# Selecting a crystal from the crystals of space group Cm that contain nitrogen by its formation energy

To find a crystal among 10 crystals of space group Cm that contain nitrogen with a formation energy of -0.44 eV/atom (within 0.07 eV/atom), candidates were calculated one after another at the vdW-DF-cx level using SIESTA 5.4.2. Table entries below give the volume per atom of each candidate as known from earlier calculations.

\begin{tabular}{lr}
\hline
candidate & volume per atom (Å³) \\
\hline
InB2N3 & 10.744 \\
AlInSbN & 20.081 \\
AlB2N3 & 9.364 \\
In6Sb3PN2 & 26.939 \\
ScB2N3 & 8.512 \\
Sc4AlInN6 & 11.105 \\
AlGa2As2N & 18.794 \\
GaInSbN & 20.615 \\
Sc2Al3InN6 & 10.267 \\
Zr2Hf2CN3 & 11.991 \\
\hline
\end{tabular}

In earlier results for crystals of space group Cm that contain nitrogen, crystals with a larger volume per atom mostly had a higher formation energy as well, which guides the selection here.

1. A first calculation for InB2N3 gives -0.60 eV/atom.
2. With the result below the target, we turned to Zr2Hf2CN3, whose volume per atom of 11.991 Å³ is larger, and found -1.94 eV/atom.
3. The value for Zr2Hf2CN3 departs further from the target, against the expected trend, so the volume per atom is evidently not the only factor. As the result is too low, In6Sb3PN2 was taken next because of its larger volume per atom, 26.939 Å³, and it gives 0.16 eV/atom.
4. On a linear estimate from the two most recent results, the target corresponds to a volume per atom near 22.668 Å³. The closest remaining candidate is GaInSbN, at 20.615 Å³. Its result is -0.06 eV/atom.
5. Being too high, this led us to a candidate with a smaller volume per atom, namely AlGa2As2N (18.794 Å³), for which the calculation gives -0.41 eV/atom.

This matches the target of -0.44 eV/atom within the tolerance, so this crystal is the one in question.